We want the share of Ge replaced by Hf at which Ge3SnO8 (P2) has a lattice parameter b of 5.4453 Å, to within 0.0100 Å. The runs use PBEsol in VASP. The available settings are 0, 33.3, 66.7 and 100 %. There are no runs at any other setting.

We start at 66.7 %. That gives 5.5366 Å. 100 % next, since the result is too high and a single run shows no direction. It gives 5.6967 Å. On a straight line through the last two results, the target sits at about 48 %. At 33.3 %, the nearest setting, we get 5.5344 Å. Same direction, one step further: 0 %, with 5.4438 Å. This lies within the tolerance of the target, and the search is done. If we interpolate between runs, the value 5.4453 Å falls at about 0.6 %.